Goal: among 10 crystals that contain bromine, a crystal with a density of states near the Fermi level of 0.116 states/eV per atom (within 0.020 states/eV per atom). Each candidate was run singly with PBEsol in CP2K.

Before the runs, the mean atomic mass of all candidates was available, as follows.

| candidate | mean atomic mass (u) |
|---|---|
| Fe2PBr (R3m) | 56 |
| NbCu2BrN2 (P-6m2) | 55 |
| VCu2BrN2 (P-6m2) | 48 |
| NbMoBr2N2 (P-6m2) | 63 |
| CsCuBrCl2 (Cmcm) | 69 |
| NbWBr2N2 (P-6m2) | 77 |
| Ni2SbBr (P-6m2) | 80 |
| VCuBr2F (P2/m) | 59 |
| Cs2InAgBr6 (P4/mmm) | 97 |
| Na2OsBr6 (Fm-3m) | 80 |

The next candidate was chosen using earlier results for crystals that contain bromine, in which a higher mean atomic mass mostly came with a lower density of states near the Fermi level. Started with Ni2SbBr, which gave 0.488 states/eV per atom. Above target, so the search went to Cs2InAgBr6, whose mean atomic mass of 97 u is higher. Result: 0.113 states/eV per atom. The value fell within the tolerance, so the search ended with this crystal.